The aim is to find, by calculation with PBEsol in the unnamed plane-wave code, the pressure for which the lattice parameter a of WMo (R-3m) equals 2.960 Å within 0.002 Å. Calculations are available at 0, 3, 6 and 9 GPa and at no other settings.

Starting at 6 GPa gives a value of 2.947 Å.

It is known that pressure usually shortens the lattice parameters. Given a value that is too low, the search turns to 3 GPa, where the result is 2.960 Å.

Here the result agrees with the target of 2.960 Å to within the tolerance, and the search closes after two runs.